This section searches 9 crystals that contain chlorine for one whose refractive index is 2.18, within 0.02. Each candidate is calculated in turn with PBEsol in VASP 6.6.1.

The following table lists the minimum direct gap of each candidate, taken from earlier calculations.

| candidate | structure | minimum direct gap (eV) |
|---|---|---|
| Ca3AsCl3 | Pm-3m | 1.663 |
| Rb3Sb2Cl9 | P321 | 2.356 |
| Ag3BrCl2 | I4/mmm | 2.237 |
| KClO3 | R3m | 5.022 |
| K2PtCl6 | P4/mnc | 1.743 |
| Ba2AuClO2 | R-3m | 2.253 |
| CsRbICl | P4mm | 4.101 |
| NaAgCl2 | P4/mmm | 3.272 |
| CsKCl2 | R-3m | 4.910 |

Since earlier results for crystals that contain chlorine show that those with a larger minimum direct gap mostly have a lower refractive index, the minimum direct gap of each candidate offered a guide to where its refractive index would lie.

1. Starting with K2PtCl6, the calculation gives 1.86.
2. This is too low, so a crystal with a smaller minimum direct gap is next: Ca3AsCl3, whose minimum direct gap is 1.663 eV. It gives 2.17.

This is the crystal sought, since its result meets the target of 2.18.